The maximum zone-centre phonon frequency without LO shift of crystals that contain vanadium and the search for a given value

Using MACE-MPA-0 in MACE 0.3.16, I calculated the maximum zone-centre phonon frequency without LO shift for one candidate at a time, to find which of 10 crystals that contain vanadium reaches 356.19 cm⁻¹ within 10.00 cm⁻¹.

The table below lists the mean atomic mass of each candidate, which was known beforehand:

```
candidate          mean atomic mass (u)
VRe2Sn (Ama2)                       136
V7Ni (I4/mmm)                        52
ZrTi3VN5 (I4mm)                      36
La2VFeO6 (P4/mmm)                    48
ZrV4N5 (R-3m)                        37
Hf2V3N5 (R-3m)                       58
Ti4VN5 (R-3m)                        31
Hf2TiVSi4 (Pmmm)                     71
TiVSiC (R3m)                         35
VPdSi (P4/nmm)                       62
```

To choose the next candidate, I relied on earlier results for crystals that contain vanadium: those with a higher mean atomic mass mostly show a lower maximum zone-centre phonon frequency without LO shift.

The first candidate was VRe2Sn, for which the maximum zone-centre phonon frequency without LO shift came out as 268.12 cm⁻¹. This value is too low. A lower mean atomic mass was called for, so I chose Hf2TiVSi4, at 71 u, which gave 362.35 cm⁻¹. That result identifies the crystal I was looking for, and no further candidates were examined.